**Search over pressure for a specified density of IrO2 (rutile)**

This memo sets out a search for the pressure giving IrO2 (rutile) a density of 11.573 g/cm³ within 0.010 g/cm³, using PBE calculations in VASP 6.6.1. Calculations can only be run at the following settings: 0, 1.5, 3 and 6 GPa.

At 0 GPa the result is 11.326 g/cm³.

With the current result too low, the search moves to 1.5 GPa, because pressure raises the density. The new value is 11.390 g/cm³.

Drawing a straight line through the two most recent results puts the target near 5.8 GPa. At 6 GPa, the closest available setting, the result is 11.573 g/cm³.

The result is within tolerance of the target of 11.573 g/cm³, and the search closes here.